# Searching crystals that contain selenium for a target maximum zone-centre phonon frequency without LO shift

Which of 15 crystals that contain selenium has a maximum zone-centre phonon frequency without LO shift of 241 cm⁻¹, within 9 cm⁻¹? The maximum zone-centre phonon frequency without LO shift is calculated for one candidate at a time with r2SCAN in the unnamed plane-wave code.

From earlier calculations, the candidates have the following mean nearest-neighbour distances:

| candidate | structure | mean nearest-neighbour distance (Å) |
|---|---|---|
| RbCuSe | half-Heusler | 3.05 |
| Hg5TeSeS3 | R3m | 2.61 |
| Cd4SeS3 | Pmm2 | 2.56 |
| CuSeCN | P6_3mc | 1.51 |
| Zn2CdSe3 | Imm2 | 2.48 |
| Hg5Se4S | R3m | 2.64 |
| Cd5Te2SeS2 | R3m | 2.63 |
| ZnCd4Te3Se2 | R3m | 2.67 |
| SrCuSeF | P4/nmm | 2.49 |
| ZnAu2SnSe3S | Cm | 2.43 |
| Zn6Te3Se2S | P3m1 | 2.48 |
| GeSnSe4 | I-4 | 2.40 |
| Pb4Se3S | P-6m2 | 2.96 |
| K2Li2GeSe4 | Fddd | 2.62 |
| Sc2Ge2Te4Se | Cm | 2.74 |

In earlier results on crystals that contain selenium, the maximum zone-centre phonon frequency without LO shift was mostly lower for those with a larger mean nearest-neighbour distance. This trend guides the choice.

1. The search starts with RbCuSe, which yields 163 cm⁻¹.
2. This is too low, so the next candidate has a smaller mean nearest-neighbour distance: Sc2Ge2Te4Se, at 2.74 Å. It gives 227 cm⁻¹.
3. By a linear estimate, the target corresponds to a mean nearest-neighbour distance of about 2.67 Å. The next candidate is ZnCd4Te3Se2, nearest at 2.67 Å, which gives 215 cm⁻¹.
4. ZnCd4Te3Se2 goes against the rule of thumb, since its result lies further from the target. The mean nearest-neighbour distance alone does not decide the outcome. To raise the value, the next choice has a smaller mean nearest-neighbour distance: Hg5Se4S, with 2.64 Å, giving 246 cm⁻¹.

The result meets the target, so this crystal ends the search.